Search over strain along [001] under uniaxial stress for the density of Ti4Si3Ge (Fmmm)

Ti4Si3Ge (Fmmm), density. Want 4.904 g/cm³, within 0.005 g/cm³. Will scan strain along [001] under uniaxial stress. r2SCAN calculations in GPAW 26.7.0. We can compute at -2.4, -1.2, 0, +1.2 and +2.4 % and at no other settings.

First calculation at 0 % gives 4.876 g/cm³. -1.2 % is next, because stretching a crystal usually lowers its density and the value so far is too low. It gives 4.901 g/cm³. This meets the target of 4.904 g/cm³. Done after two runs.